For 16 crystals of four elements I look for a formation energy of −2.6902 eV/atom, allowing 0.0900 eV/atom. The formation energy is calculated in SevenNet with SevenNet-l3i5, one candidate after another.

The following table collects the mean nearest-neighbour distances of the candidates, taken from earlier calculations.

```
candidate	structure	mean nearest-neighbour distance (Å)
Mg2ZnCdO4	P4mm	2.1078
YSc2GaN4	R3m	2.2585
Hf2Co4SiGe3	Amm2	2.3777
Ti2TaVSi8	C222	2.5197
MgZn2Cd3Te6	P31m	2.7618
Hf2Sn2SeS7	Cm	2.5769
Al4NiRh2Ir	Pmm2	2.5641
HfSnPb2O6	I4mm	2.1713
Mn2CrGaN	P4/mmm	2.0384
Pd2PtRuSi4	Pm	2.4322
ScAlIn2O6	R-3	1.9979
ScTaSiGe	Pmc2_1	2.5790
Sc2ZrPbO6	I-42m	2.1585
NaYSi2O6	P4/mmm	1.9283
KLaIrO4	I4mm	2.1385
MgCd3Sn2O8	Pm	2.1422
```

Among crystals of four elements, a larger mean nearest-neighbour distance has mostly gone with a higher formation energy in earlier results. I let this guide which candidate to try. Beginning with MgCd3Sn2O8, I get −1.5326 eV/atom. To bring the value down I take ScAlIn2O6, whose mean nearest-neighbour distance of 1.9979 Å is smaller. It yields −2.3231 eV/atom. Drawing a straight line through the two latest results, I expect the target at a mean nearest-neighbour distance of roughly 1.9309 Å. Among those left, NaYSi2O6, at 1.9283 Å, is nearest, and I obtain −2.6706 eV/atom. The search is complete after three runs, since this is the crystal sought.